### Among crystals that contain hafnium, one with the right effective hole mass

To find which of 10 crystals that contain hafnium reaches an effective hole mass of 0.67 mₑ, to within 0.01 mₑ, the candidates go through rev-vdW-DF2 calculations in CP2K 2026.2 one at a time. All geometries had first been relaxed with PBE+D3(BJ), a different method from the one used here. Each candidate's band gap has been calculated before. The values are as follows.

\begin{tabular}{lr}
\hline
candidate & band gap (eV) \\
\hline
ZrHf2Se4S2 (Cm) & 0.37 \\
ZrHfSn2Se2S6 (P3m1) & 0.37 \\
ZrHfSnS6 (P3m1) & 0.77 \\
Hf3Se5S (Cm) & 0.48 \\
Hf4Se7S (Cm) & 0.33 \\
Hf2TiS6 (C2/m) & 0.31 \\
Zr3Hf4TiS16 (P-3m1) & 0.45 \\
ZrHfN2Cl2 (C2/m) & 1.95 \\
HfSn3SeS7 (P3m1) & 0.62 \\
Hf5Se4S6 (Cm) & 0.56 \\
\hline
\end{tabular}

Among crystals that contain hafnium, a larger band gap has mostly gone with a larger effective hole mass in earlier results, and the search uses this to pick candidates.

Calculated first, Hf5Se4S6 yields an effective hole mass of 0.54 mₑ. The result is too low. Aiming higher, we pick a candidate with a larger band gap, namely HfSn3SeS7 with 0.62 eV, and obtain 0.52 mₑ. Contrary to the rule of thumb, HfSn3SeS7 lands further from the target, a sign that band gap alone does not decide the outcome. We go on. Since the result is too low, the search turns to ZrHfSnS6, whose band gap is larger at 0.77 eV. Its result is 0.67 mₑ. That is close enough to the target to end the search, after three runs, with this crystal.